Crystals that contain strontium screened by elastic constant C11

Which of 13 crystals that contain strontium has an elastic constant C11 of 182 GPa, within 9 GPa? Candidates are calculated one by one with PBEsol in VASP.

Earlier calculations give the mean nearest-neighbour distance of each candidate:

```
candidate           mean nearest-neighbour distance (Å)
BaSrTi2O6 (R3m)                                   2.063
Sr3V2O8 (R-3m)                                    1.883
SrCaO2 (P-6m2)                                    2.454
BaSrCdAs2 (P3m1)                                  2.980
SrPbF4 (R-3m)                                     2.506
Sr6HfO8 (Fm-3m)                                   2.331
Sr2ZnN2 (I4/mmm)                                  2.101
Sr2TaAlO6 (P4/mmm)                                2.080
Sr2TiSnO6 (P4/mmm)                                2.123
SrI2 (fluorite)                                   3.424
SrCa3O4 (R-3m)                                    2.422
SrCa2Se3 (P-3m1)                                  2.975
SrWO4 (I4_1/a)                                    1.924
```

For crystals that contain strontium, a larger mean nearest-neighbour distance has mostly come with a lower elastic constant C11 in earlier results, and the choice uses this.

1. The first candidate is SrCaO2. Its elastic constant C11 comes out as 172 GPa.
2. To bring the value up, the next candidate has a smaller mean nearest-neighbour distance: Sr6HfO8 (2.331 Å). It returns 179 GPa.

Sr6HfO8 meets the target with 179 GPa, after two runs.